The biaxial strain in the (001) plane at which the median optical transition energy of TeO2 (P4_12_12) comes to 6.14 eV, within 0.01 eV, is sought. Calculations were performed with SCAN+rVV10 in VASP 6.6.1. No settings other than 0, +1, +2 and +3 % were considered in the calculations.

The value obtained in the first run, at +1 %, is 6.23 eV.

As the value is too high and a single run gives no direction, a further run at +3 % is required. It gives 6.14 eV.

The target 6.14 eV is thereby reached within the tolerance, and no further runs were made.